### A screen of films that contain aluminium for a desired band gap

Calculations with PBEsol in VASP are used to search 9 films that contain aluminium for one whose band gap comes to 0.434 eV, allowing a deviation of 0.070 eV, with one candidate calculated at a time. Earlier calculations have already provided the mean nearest-neighbour distance for every candidate, and these values are collected below.

| candidate | crystal structure | film | mean nearest-neighbour distance (Å) |
|---|---|---|---|
| Al3Cu2Ag(100) | C2 | 4.5 Å | 2.61 |
| Al4Ni3Pt(100) | Cmmm | 5.8 Å | 2.42 |
| Al2SbN(110) | – | 9 Å, N at the surface | 2.16 |
| Al2In3SbP4(010) | Cm | 6.2 Å | 2.45 |
| InAlN2(100) | Pmn2_1 | 8.2 Å | 1.91 |
| AlN(11-20) | P6_3/mmc | 13.2 Å | 1.89 |
| Al3GaS6(010) | Cm | 5.4 Å | 2.23 |
| AlMoSi(001) | – | 8 Å, Al at the surface | 2.59 |
| Al4Cd(10-11) | R-3m | 10.0 Å | 2.75 |

The choice of candidates is guided by earlier results for films that contain aluminium, in which the band gap is mostly smaller where the mean nearest-neighbour distance is larger.

The first candidate is Al3GaS6(010), and its band gap is calculated to be 1.726 eV.

The result lies above the target, so the next candidate should have a larger mean nearest-neighbour distance. This is Al3Cu2Ag(100), whose mean nearest-neighbour distance is 2.61 Å, and it yields 0.000 eV.

A straight line through the last two results puts the target at a mean nearest-neighbour distance of about 2.51 Å. Among the remaining candidates, Al2In3SbP4(010) comes nearest, with 2.45 Å, and it gives 0.514 eV.

With the value too high, the next choice is AlMoSi(001), which has a larger mean nearest-neighbour distance of 2.59 Å and gives 0.000 eV.

After four runs, the search ends without a match. Taken together with the rule that guided the selection, the results so far place the wanted crystal at a mean nearest-neighbour distance between 2.45 Å and 2.59 Å, yet none of the candidates still untried falls within that interval. The closest result obtained was that of Al2In3SbP4(010), at 0.514 eV.